**A target elastic constant C11 among crystals that contain antimony**

I have 14 crystals that contain antimony to choose from and want one with an elastic constant C11 of 91.7 GPa, within 7.0 GPa. The elastic constant C11 is calculated with MACE-MPA-0 in MACE, candidate by candidate. From earlier calculations I already know the formation energy of each candidate:

```
candidate              formation energy (eV/atom)
Mn2NiPdSb2 (R3m)                          -0.2489
LiZn3SbO6 (R-3c)                          -1.5407
Ca3Cu3SbAsP (P-6)                         -0.6298
InAu2Sn2Sb (P-4m2)                        -0.1274
ZnCdSn2Sb4 (I-4)                          -0.0441
GaInSb2 (P4/mmm)                           0.0451
GaAlSb2 (P-4m2)                           -0.1688
K2TaSbO6 (P4/mmm)                         -2.2381
NiSnSb (half-Heusler)                     -0.1030
AlIn3SbP3 (R3m)                           -0.2396
Hf3Sb2S3 (P-62m)                          -0.9713
In4SbP3 (P-43m)                           -0.1664
LiSbSe2 (P3m1)                            -0.5388
CoNiSi2Sb2 (R3m)                          -0.0667
```

I choose the next candidate using a trend from earlier results: in crystals that contain antimony, a higher formation energy mostly comes with a lower elastic constant C11.

My first calculation is for Hf3Sb2S3, and it gives 141.9 GPa. Since the value is too high, I choose a crystal with a higher formation energy, namely LiSbSe2 at -0.5388 eV/atom. Its result is 34.4 GPa. If I draw a straight line through the last two results, the target falls at a formation energy of about -0.7693 eV/atom. The closest remaining candidate is Ca3Cu3SbAsP, at -0.6298 eV/atom, and it yields 84.9 GPa. This is the crystal I was looking for, so the search ends here.